We look for the biaxial strain in its plane that brings the band gap of AlN (single layer) to 3.94 eV, within 0.01 eV, calculating each setting with HSE06 in VASP. The geometries were taken from an earlier relaxation with PBE. The settings available for the runs are -1.6, -0.8, 0, +0.8 and +1.6 %, and no others.

First setting: 0 %. Result: 4.01 eV. Since the value is too high and one run cannot tell the direction, we also run at +1.6 %. The result is 3.86 eV. A straight line through the last two runs reaches the target at about +0.75 %. The nearest available setting is +0.8 %, which gives 3.94 eV. The value lies within the tolerance of the target, so no further runs are needed.

The table below lists all runs described above, in the order in which they were made.

| strain (%) | band gap (eV) |
|---|---|
| 0 | 4.01 |
| 1.6 | 3.86 |
| 0.8 | 3.94 |